### Screening crystals of three elements for a target effective hole mass

I looked for an effective hole mass of 1.25 mₑ, within 0.06 mₑ, among 10 crystals of three elements. Each candidate was calculated in turn, using PW91 in GPAW. Before these runs, the structures were relaxed with a different method, PBEsol.

From earlier calculations, the candidates have the following band gaps.

```
candidate         band gap (eV)
MgGeO2 (P2_1/m)           2.182
CaPb3Te4 (Pm-3m)          0.861
CdCO3 (R-3c)              2.861
ScNbO4 (P-4m2)            1.881
GaB3P4 (Amm2)             0.396
ZnCd2Te3 (Imm2)           0.828
GaIn3P4 (P-43m)           0.826
Li2HCl (R-3m)             4.104
BaZrS3 (P3m1)             1.279
GaInO3 (R3c)              1.811
```

Earlier results for crystals of three elements show that those with a larger band gap mostly have a larger effective hole mass. I used that to pick the next candidate.

First up was BaZrS3. The result was 0.93 mₑ.

The result was below the target. So I went to a larger band gap and chose ScNbO4 (1.881 eV). That gave 1.28 mₑ.

That matches 1.25 mₑ within the tolerance. This is the one. It took two runs.